The task is to determine the pressure that brings the mean nearest-neighbour distance of WMo3N4 (P6_3mc) to 2.1314 Å within 0.0005 Å. All runs use r2SCAN+SOC in the unnamed plane-wave code. Calculations can be carried out for 0, 2.5, 5 and 7.5 GPa only, and at no other setting.

The first run, at 5 GPa, gives 2.1345 Å. The current value is too high. Since pressure usually brings the atoms closer together, the next run uses 7.5 GPa. It gives 2.1314 Å. This is within tolerance of the target, and the search ends.